# The transverse speed of sound of crystals that contain titanium: locating a match

The task: find, among 11 crystals that contain titanium, a crystal whose transverse speed of sound equals 3.755 km/s to within 0.060 km/s. SevenNet-l3i5 calculations in SevenNet handle one candidate at a time. Earlier calculations supply the volume per atom for all candidates. We list them in the table below.

| candidate | structure | volume per atom (Å³) |
|---|---|---|
| Ti3Nb3Al2C4 | P3m1 | 13.23 |
| TiAl6Co6 | P6/mmm | 12.75 |
| TiIrRu2Si4 | Pm | 13.62 |
| TiGe4SnO12 | C2 | 13.67 |
| HfTi2N3 | P-3m1 | 10.34 |
| Ti6NO | P-31c | 13.91 |
| TiV3O8 | C2/m | 10.42 |
| Hf2TiVO8 | P-1 | 11.58 |
| LaTiGe2 | Cmcm | 22.08 |
| HfTiCl6 | Fm-3m | 30.18 |
| TiCo6Si6 | P6/mmm | 11.77 |

Earlier results on crystals that contain titanium guide the search. In that group, crystals whose volume per atom is larger mostly have a lower transverse speed of sound. The first candidate is Ti3Nb3Al2C4, and its transverse speed of sound comes out as 3.974 km/s. We need a larger volume per atom and take Ti6NO, with 13.91 Å³. It returns 3.713 km/s. That matches the target 3.755 km/s within the tolerance, and the search stops at this crystal after two runs.